# The volume per atom of TaNbSe5 (I4mm) as a function of pressure

At which pressure does the volume per atom of TaNbSe5 (I4mm) come to 25.7 Å³, to within 0.2 Å³? This question is addressed through MACE-MPA-0 calculations carried out in MACE. The runs are restricted to 0, 2, 4, 6 and 8 GPa, and no other settings are available.

The initial run was made at 0 GPa and produced 40.5 Å³. It is established that pressure lowers the volume per atom. Given that the value so far is too high, the next setting to examine is 4 GPa, and its result is 36.4 Å³. The direction of the last step was correct, but its size was not sufficient. Proceeding further to 6 GPa gave 26.4 Å³. The last step went in the right direction but not far enough, so the next run was made further on, at 8 GPa. It gave 25.8 Å³. The result is within the tolerance, so no further runs are required.